Using PBEsol in Quantum ESPRESSO 7.5, we look for the pressure that brings the net spin moment per atom of BaSrRu2O6 (Imm2) to 0.25 μB, within 0.01 μB. The answer has to come from a fixed set of settings, because runs are possible only at 0, 5, 10 and 20 GPa.

We start with 0 GPa and obtain 0.35 μB. Our first choice is the setting at one end of the range, and the result is too high. Only one side is left to search. We continue with 10 GPa, which gives 0.31 μB. The last two runs, joined by a straight line, put the target at about 25.0 GPa. We take 20 GPa as the nearest setting and find 0.24 μB. This is within the tolerance, so the search stops here.

The table below lists every run described above, in the order in which we made them.

```
pressure (GPa)  net moment per atom (μB)
0                                   0.35
10                                  0.31
20                                  0.24
```